## HfO2 (rutile): solving for the strain along [110] under uniaxial stress that yields a given minimum direct gap

At what strain along [110] under uniaxial stress does HfO2 (rutile) reach a minimum direct gap of 5.195 eV, to within 0.006 eV? To find out, we run HSE03 calculations in VASP at several settings. Before these calculations, the crystal structures had been relaxed with PBEsol. You can choose from 0, +1, +2 and +3 %. Other settings cannot be run.

We start at 0 % and get 5.279 eV. With the first run at the end of the range already too high, every remaining candidate lies on one side. The workflow picks +1 % and obtains 5.235 eV. A straight line through the last two runs reaches the target at about +1.9 %. The nearest available setting is +2 %, which gives 5.192 eV. Since the value is within the tolerance, the workflow stops at this point.

Here is the full list of runs described above, from first to last.

| strain (%) | minimum direct gap (eV) |
|---|---|
| 0 | 5.279 |
| 1 | 5.235 |
| 2 | 5.192 |